# Finding a change in volume per atom match among point defects in crystals that contain selenium

This search looks for a crystal among 10 point defects in crystals that contain selenium whose change in volume per atom comes to -0.87 %, to within 0.10 %. Each is calculated in turn with rVV10 in the unnamed plane-wave code.

For each candidate, distance to the site's neighbours is already known from earlier calculations:

| candidate | crystal structure | defect | mean distance to neighbours (Å) |
|---|---|---|---|
| HgSnTeSe | Pm | In-doped, −1.6% biaxial strain in the (100) plane, cell of 32 atoms | 3.06 |
| TaW3Te4Se4 | P3m1 | Sb-doped, cell of 36 atoms | 2.80 |
| PtSnSe4 | P-3m1 | Sb-doped, cell of 24 atoms | 2.84 |
| PdSe2 | Pa-3 | Bi-doped, cell of 24 atoms | 2.76 |
| TaPt3Se4S4 | P3m1 | Br-doped, cell of 36 atoms | 2.90 |
| VWTe2Se2 | P-6m2 | S-doped, cell of 24 atoms | 2.47 |
| WMo3Te6Se2 | P3m1 | Bi-doped, cell of 36 atoms | 3.00 |
| GaSe | P-6m2 | Li-doped, cell of 32 atoms | 2.49 |
| TiSe2 | R-3m | In-doped, cell of 36 atoms | 2.78 |
| V2Mo2Te7Se | P3m1 | 16.7% Fe | 2.66 |

Guide for the selection: in earlier results for point defects in crystals that contain selenium, distances to the site's neighbours and changes in volume per atom mostly rise together. Run 1, Bi-doped WMo3Te6Se2: 3.28 %. Result too high. Next candidate S-doped VWTe2Se2, distance to the site's neighbours 2.47 Å, smaller than before. Result -0.83 %. That matches the target of -0.87 %, so this crystal is the answer. Search closed after two runs.